This search asks at which strain along [110] under uniaxial stress SrTiO3 (cubic perovskite) reaches a density of 5.049 g/cm³, within 0.005 g/cm³. LAMMPS with rigid-ion Morse supplies the values. The available runs use -2, -1, 0, +1 and +2 %, and nothing lies in between.

We start at +2 % and obtain 4.996 g/cm³. At this point the value is too low. The next run uses 0 %, because stretching a crystal usually lowers its density, and it gives 5.048 g/cm³. This meets the target: at 0 %, the value is 5.048 g/cm³. In total, the search needs two runs.